**A crystal of the required Debye temperature among crystals of space group Cm that contain phosphorus**

The target was a Debye temperature of 415.28 K, with a tolerance of 3.00 K, and the candidates were 8 crystals of space group Cm that contain phosphorus. Each run used PBE in VASP 6.6.1 and covered a single candidate. Before the search, we gathered the volume per atom of each candidate from earlier calculations:

<table>
<tr><th>candidate</th><th>volume per atom (Å³)</th></tr>
<tr><td>In3AsPN</td><td>23.4</td></tr>
<tr><td>Al4SbAsP2</td><td>23.7</td></tr>
<tr><td>Al2InAsP2</td><td>23.4</td></tr>
<tr><td>Ga5InP6</td><td>21.7</td></tr>
<tr><td>Al4As3P</td><td>22.8</td></tr>
<tr><td>Al4SbAs2P</td><td>24.4</td></tr>
<tr><td>Ga4SbAsP2</td><td>23.7</td></tr>
<tr><td>Al4AsP3</td><td>21.5</td></tr>
</table>

The choice was guided by earlier results for crystals of space group Cm that contain phosphorus: among them, a larger volume per atom mostly came with a lower Debye temperature.

For the first candidate, Al4AsP3, the calculation gave 490.35 K.

Since the last result was too high, a candidate with a larger volume per atom was taken. For Al4As3P (22.8 Å³), 413.45 K was obtained.

With the value inside the tolerance around the target of 415.28 K, this crystal was the answer, found after two runs.